**Biaxial strain in the (0001) plane as a control on the minimum direct gap of Zn6CdTe4Se3 (R3m)**

At which biaxial strain in the (0001) plane does the minimum direct gap of Zn6CdTe4Se3 (R3m) come to 0.575 eV, within 0.005 eV? Calculations with r2SCAN in VASP 6.6.1 are used to answer this. Only the settings 0, +1, +2 and +3 % were available for the runs.

With the setting at +3 %, the first result is 0.680 eV. Starting at the edge of the range produced a result that was too high. The search therefore continues on the one remaining side with +1 %, for which the calculation gives 0.606 eV. According to a straight line through the two latest runs, the target should be met near +0.2 %. The nearest setting, 0 %, gives 0.573 eV. That result lies close enough to 0.575 eV, so no further run is needed.